# Crystals that contain indium screened by formation energy

Among 14 crystals that contain indium, a crystal with a formation energy of −0.5125 eV/atom, within 0.0300 eV/atom, was sought. Candidates were calculated one after another with PET-OMAD-S in UPET. For all candidates, the mean atomic mass had been known in advance:

\begin{tabular}{lr}
\hline
candidate & mean atomic mass (u) \\
\hline
Al2InAs2P (P3m1) & 58.3 \\
Ga2In2TeSe3 (Fmm2) & 91.7 \\
Al8InBSb4As6 (Pm) & 63.9 \\
InAgAu2 (P3m1) & 154.2 \\
ScAl2InN4 (P3m1) & 33.7 \\
AlInAs2N4 (P3m1) & 43.5 \\
GaIn3Te3Se (Immm) & 109.5 \\
Nb2InC (P6\_3/mmc) & 78.2 \\
Al5GaInAs6P (Cm) & 57.1 \\
InAlN2 (Pmn2\_1) & 42.5 \\
In3Sb2As (I-4m2) & 110.5 \\
InAg3Au3Sn (P3m1) & 143.5 \\
LiInSe2 (R-3m) & 69.9 \\
Al4GaInAs2P4 (C2) & 47.2 \\
\hline
\end{tabular}

Earlier results for crystals that contain indium had shown that those with a higher mean atomic mass mostly had a higher formation energy. This guided the choice of candidates. The first candidate, Ga2In2TeSe3, gave a formation energy of −0.4095 eV/atom. Since the value was above the target, the search moved to a lower mean atomic mass with LiInSe2, at 69.9 u, which gave −0.8113 eV/atom. A linear estimate from the last two results placed the target near a mean atomic mass of 86.1 u. The closest remaining candidate was Nb2InC, at 78.2 u, which gave −0.5041 eV/atom. This crystal was the one sought, and no further candidates were examined.